Using PBE in ABINIT, we search for the shear strain between [0001] and [11-20] at which the band gap of Al4AsP3 (R3m) lies within 0.01 eV of 1.30 eV. We are restricted to the settings 0, +1.5, +3 and +4.5 %, and no other runs can be performed.

A first calculation at 0 % yields 1.35 eV.
The first run sat at the very edge of the available settings, and its value came out too high. That leaves only one direction in which to move, so the next run uses +3 %. The result is 1.26 eV.
The straight line through the two latest runs meets the target at about +1.7 %. Taking the nearest available setting, +1.5 %, we find 1.31 eV.
The result is within the tolerance of the target, so we stop here, having made three runs.